## Looking through crystals of space group I-4m2 for the band gap we are after

The search runs over 16 crystals of space group I-4m2. The target band gap is 3.25 eV, within 0.10 eV. One candidate at a time gets an LDA calculation in GPAW 26.7.0.

We start from what earlier calculations give us. That is the mean nearest-neighbour distance of every candidate, listed below.

```
candidate    mean nearest-neighbour distance (Å)
Ga2TlP3                                    2.396
Ga3As2N                                    2.234
GeBi2Te2Se2                                2.853
Al2GaAs2P                                  2.402
CeFeRuP2                                   2.421
YNbSiGeS8                                  2.241
LuYV2O8                                    1.777
Zn2HgTe2Se                                 2.553
LaGa3Pd                                    2.648
Al2InAsP2                                  2.404
ZnCd2Se3                                   2.509
LiLaGa3                                    2.653
Lu2VPO8                                    1.716
Sc2SeO2                                    2.120
Al2GaSbAs2                                 2.485
SiGe5                                      2.414
```

Earlier results for crystals of space group I-4m2 show a trend. Those with a larger mean nearest-neighbour distance mostly have a smaller band gap. We use this to guide the choice.

1. The first candidate is Al2GaAs2P. Its band gap comes out at 1.27 eV.
2. That is too low. So we want a crystal whose mean nearest-neighbour distance is smaller. We take LuYV2O8, with a mean nearest-neighbour distance of 1.777 Å. It gives 2.95 eV.
3. The result is too low, so the next mean nearest-neighbour distance should be smaller. Lu2VPO8 has 1.716 Å. It gives 3.23 eV.

This meets 3.25 eV within the tolerance. So the search has found its crystal.